An elastic constant C44 of 22 GPa, to within 3 GPa, is wanted from among 8 crystals of four elements. The elastic constant C44 is worked out in UPET with PET-OMAD-S, one crystal at a time.

Earlier calculations give the mean nearest-neighbour distance of each candidate, as listed below.

| candidate | structure | mean nearest-neighbour distance (Å) |
|---|---|---|
| Al2In2Sb3P | R3m | 2.6104 |
| Ga3InB2Sb6 | P3m1 | 2.4752 |
| CdSnTeSe | P4/mmm | 2.9178 |
| Al3PtRhIr | P4mm | 2.5928 |
| Zn2Cd3Se2S3 | R3m | 2.4232 |
| ZrTaW2N4 | R-3m | 2.1689 |
| In2BSb2P | I-4m2 | 2.4508 |
| Al4SbP2N | P-4m2 | 2.2546 |

For crystals of four elements, earlier results link a larger mean nearest-neighbour distance with a lower elastic constant C44 in most cases. That trend steers the choice of candidate.

The first candidate is Al3PtRhIr, with an elastic constant C44 of 103 GPa. Since the value is too high, CdSnTeSe is chosen for its larger mean nearest-neighbour distance of 2.9178 Å. Its result is 17 GPa. The result falls short. Choosing a smaller mean nearest-neighbour distance leads to Al2In2Sb3P (2.6104 Å), which gives 20 GPa. This crystal is the one sought. The search is complete after three runs.